Using AM05 in VASP 6.6.1, we calculate the density of 10 crystals of space group I-4m2 one by one until a value of 3.8 g/cm³, within 0.2 g/cm³, is found.

As a guide, the known values of the mean atomic mass are listed below for each candidate.

```
candidate    mean atomic mass (u)
AlGa4P5                        46
AlCuPt2                       120
GaB2PN2                        25
Al3SbAs2                       59
AlCuAg2                        77
InGeBiTe4                     130
GeSb2Te2Se2                   104
VWMo2Si8                       54
GeBiAsTe4                     124
SiGe                           50
```

In crystals of space group I-4m2, as earlier results show, those with a higher mean atomic mass mostly also have a higher density. The search is directed accordingly. The first candidate is AlCuAg2, with a density of 8.6 g/cm³. This is too high, so a crystal with a lower mean atomic mass comes next: AlGa4P5, whose mean atomic mass is 46 u. It gives 3.8 g/cm³. No further crystals need to be examined, since this one meets the target within the tolerance.